## Search among crystals that contain gallium for a given bulk modulus

Target: a bulk modulus of 176 GPa, within 6 GPa, among 13 crystals that contain gallium. Each candidate is calculated in turn with PET-OMAD-S in UPET 0.3.1. Each candidate's formation energy, as obtained in earlier calculations, is given in the table.

| candidate | structure | formation energy (eV/atom) |
|---|---|---|
| AlGaCu6 | Pmm2 | -0.1657 |
| Ga6Sb5P | Cm | -0.1388 |
| AlGaIn4As6 | Cm | -0.2478 |
| Li2GaInTe4 | I-4 | -0.5791 |
| GaCd2AgSe4 | I-42m | -0.4842 |
| GaSbP6 | R3m | -0.0202 |
| AlGa4InN6 | P3 | -0.6487 |
| GaInSb2 | R3m | -0.0805 |
| Al3Ga3SbAs3P2 | Cm | -0.3507 |
| GaBN2 | P-4m2 | -0.6653 |
| Al3GaIn8P12 | P1 | -0.2988 |
| GaIn2Sb3 | P3m1 | -0.0741 |
| Sc3Ga2InN6 | C2/c | -1.0272 |

The choice is guided by earlier results for crystals that contain gallium: where the formation energy is higher, the bulk modulus is mostly lower.

First, Ga6Sb5P is calculated: 52 GPa. The result is too low. Next is AlGa4InN6, whose formation energy is lower (-0.6487 eV/atom), giving 173 GPa. The result meets the target of 176 GPa within tolerance, and the search ends with this crystal after two runs.